## Finding a crystal with a chosen volume per atom among crystals of space group C2/m

For a set of 12 crystals of space group C2/m, the task is to find one with a volume per atom of 24.622 Å³, within 0.400 Å³. Candidates are calculated one by one with PBE+D3(BJ) in VASP.

The following table gives the known mean atomic mass of each candidate.

| candidate | mean atomic mass (u) |
|---|---|
| Sn2Se3S | 84 |
| Zr3Se4S2 | 73 |
| CdHgCl4 | 76 |
| NbPtSe4 | 101 |
| MgZnBr4 | 68 |
| Li2N3 | 11 |
| HfPt3S8 | 85 |
| PtSn3Te8 | 131 |
| TaCl4 | 65 |
| ZrHf2TiS8 | 63 |
| InAuBr4 | 105 |
| Sc2Bi2As3Cl3 | 84 |

Earlier results for crystals of space group C2/m show that those with a higher mean atomic mass mostly have a larger volume per atom. This was used to guide the choice of the next candidate.

For the first candidate, Sc2Bi2As3Cl3, the result is 26.396 Å³. Since the value is too high, the next candidate is CdHgCl4, with a lower mean atomic mass of 76 u. Its result is 25.534 Å³. A straight line through the last two results suggests a mean atomic mass near 68 u. Of those remaining, MgZnBr4 (68 u) is closest, and it gives 25.791 Å³. MgZnBr4 moves the result away from the target instead of closer, so other factors besides the mean atomic mass matter. The search goes on. Since the value is too high, the next candidate is ZrHf2TiS8, with a lower mean atomic mass of 63 u. Its result is 20.777 Å³. This is too low, so a crystal with a higher mean atomic mass is next: TaCl4, whose mean atomic mass is 65 u. It gives 24.502 Å³. This crystal meets the target within the tolerance, which ended the search after five runs.